# Search among crystals of space group Fmm2 that contain sulfur for a target lattice parameter b

The lattice parameter b was to come to 8.882 Å, within 0.050 Å, for one of 11 crystals of space group Fmm2 that contain sulfur. The candidates were calculated singly with PBEsol in the unnamed plane-wave code. Each candidate's mean atomic mass, known beforehand, is given in the table below.

| candidate | mean atomic mass (u) |
|---|---|
| TiZnCu2Se2S2 | 58 |
| Cu2HgSiSe2S2 | 72 |
| Zn2AlAgS2O2 | 45 |
| Tl4SeS3 | 124 |
| GaCd2AgSe2S2 | 78 |
| MgCu2SiSe2S2 | 50 |
| Ag2HgGeSe2S2 | 89 |
| CdCu2SnTe2S2 | 85 |
| CdAg2GeSe2S2 | 78 |
| Pb2Se3S | 114 |
| Ge2Se3S | 69 |

For crystals of space group Fmm2 that contain sulfur, a higher mean atomic mass had mostly gone with a larger lattice parameter b in earlier results, and this was used to decide which candidate to try.

The calculation for Zn2AlAgS2O2, taken first, gave 7.505 Å. Too low, so the search moved to a higher mean atomic mass, choosing GaCd2AgSe2S2 at 78 u. It gave 8.327 Å. Being too low, the result pointed to a higher mean atomic mass. Ag2HgGeSe2S2 (89 u) was calculated next and gave 8.256 Å. Against the rule of thumb, Ag2HgGeSe2S2 took the result further from the target. The mean atomic mass was clearly not the only factor, and the search continued. Since the value fell short of the target, Pb2Se3S, with its higher mean atomic mass of 114 u, was taken next, giving 8.906 Å. That result was within the tolerance, and the search among the crystals ended with this one.